Which of 8 films that contain silicon has an ionisation energy of 7.83 eV, within 0.10 eV? To find out, the ionisation energy is calculated with PW91 in VASP 6.6.1 for one candidate at a time. The atomic positions and cell shapes had already been relaxed with PBEsol before the present calculations. As a starting point, earlier calculations supply the band gap of each candidate, summarised below.

\begin{tabular}{lrrr}
\hline
candidate & crystal structure & film & band gap (eV) \\
\hline
HfSiO4(110) & I4\_1/amd & 11.6 Å & 4.623 \\
ZrSiO4(110) & F-43m & 11.7 Å & 1.049 \\
SiGeN2O(001) & P2\_1 & 9.6 Å & 2.672 \\
SiGe3(11-20) & P3m1 & 9.9 Å, H-capped & 1.147 \\
Si3Ge(11-20) & R3m & 5.8 Å, H-capped & 1.494 \\
SiGe(110) & zinc blende & 9.8 Å, H-capped & 1.098 \\
Si3C(100) & Pmn2\_1 & 10.0 Å & 0.479 \\
Si3N4(0001) & P6\_3/m & 7.3 Å & 1.916 \\
\hline
\end{tabular}

The search is guided by a trend seen in earlier results for films that contain silicon, namely that those with a larger band gap mostly also have a higher ionisation energy.

Our first calculation is for Si3N4(0001), and the result is 5.83 eV. We are below the target, so a crystal with a larger band gap comes next. For HfSiO4(110), with 4.623 eV, the value is 7.97 eV. We are above the target, so a crystal with a smaller band gap comes next. For SiGeN2O(001), with 2.672 eV, the value is 6.53 eV. At this point the search has come up empty. Read through the rule that steered the search, the results so far suggest that the crystal we want should have a band gap between 2.672 eV and 4.623 eV. None of the candidates we have not yet tried has a value in that window. Of all the crystals computed, HfSiO4(110) came closest, at 7.97 eV.